In this exercise, we look for the biaxial strain in the (11-20) plane at which FeRuBi2O6 (R3) has a density of 9.200 g/cm³, to within 0.010 g/cm³. The calculations use PBEsol in VASP 6.6.1. Keep in mind that runs exist for -3, -2, -1 and 0 % only.

We start at -1 % and get 9.280 g/cm³. So far the value is too high. Since stretching a crystal usually lowers its density, the next run uses 0 %, which gives 9.200 g/cm³. The result is within the tolerance, and the search is finished after two runs.